# Matching a required mean nearest-neighbour distance of Mg2SiO4 (I4/mmm) through the pressure

I wanted to know at which pressure the mean nearest-neighbour distance of Mg2SiO4 (I4/mmm) would come to 1.8224 Å, within 0.0010 Å. This was worked out with PBE calculations in Quantum ESPRESSO 7.5. Runs were possible only at the settings 0, 2.5, 5 and 10 GPa, so the calculations were limited to these values.

A first run was made at 5 GPa. It gave 1.8089 Å.
At this point the value was too low. From physics, pressure usually brings the atoms closer together. Following this, 2.5 GPa was run next and gave 1.8155 Å.
A linear estimate from the last two runs put the target at about -0.1 GPa. The closest setting available was 0 GPa, and the run there gave 1.8225 Å.
Since this lay within the tolerance, no further runs were needed, and three runs had been made in total.